The question is at which share of Sb replaced by As the volume per atom of AlGa3Sb4 (Amm2) reaches 25.08 Å³, within 0.30 Å³. Calculations with r2SCAN in VASP are used to answer it. It should be recorded that runs were possible at 0, 25, 50, 75 and 100 % and at no other settings.

The series began at 0 %, with a result of 29.02 Å³. Because the first run was made at the extreme setting and its result was too high, the search can proceed in one direction only. The run at 25 % followed and gave 27.55 Å³. A straight line through the last two runs reaches the target at about 67 %. The nearest available setting, 75 %, gave 24.37 Å³. The target is enclosed by the runs at 25 % and 75 %. A run at 50 %, which lies between them, gave 25.83 Å³. No available setting gives a result within the tolerance. The two settings on either side of the target of 25.08 Å³ are 50 % and 75 %, and the closer of them is 75 %, which gave 24.37 Å³. Linear interpolation between their results indicates a setting of about 63 %.